Let us find, among 11 crystals of three elements, one whose band gap is 0.83 eV within 0.10 eV. We calculate the candidates one by one with HSE06 in VASP. Keep in mind that the geometries come from an earlier relaxation with PBEsol. The table below gives the mean atomic mass of each candidate, which is known beforehand.

```
candidate  structure  mean atomic mass (u)
Cs3GaCl6       Fm-3m                  68.1
MgZnTe2        P-4m2                  86.2
SnPb4S5       I4/mmm                 110.8
Al2CO          P-6m2                  20.5
Cs2SeCl6       Fm-3m                  61.9
MnCN2          P-6m2                  23.7
AgBiO2          P4mm                  87.2
Ge2SnTe3        Immm                 107.8
ScBiO3          Pnma                  60.4
YScN2           P2/m                  40.5
Pb3SeS2       I4/mmm                 127.4
```

To choose the next candidate, we use a trend from earlier results for crystals of three elements: where the mean atomic mass is higher, the band gap is mostly smaller. First up is SnPb4S5, with a result of 0.37 eV. Since the result is too low, Ge2SnTe3 comes next. Its mean atomic mass of 107.8 u is lower. The calculation gives 0.18 eV. So Ge2SnTe3 did not behave as the rule of thumb predicts. The mean atomic mass does not tell the whole story, but we continue the search. Being below the target, the result points to a lower mean atomic mass. For AgBiO2 (mean atomic mass 87.2 u), the calculation gave 0.78 eV. So this crystal is the one we were looking for.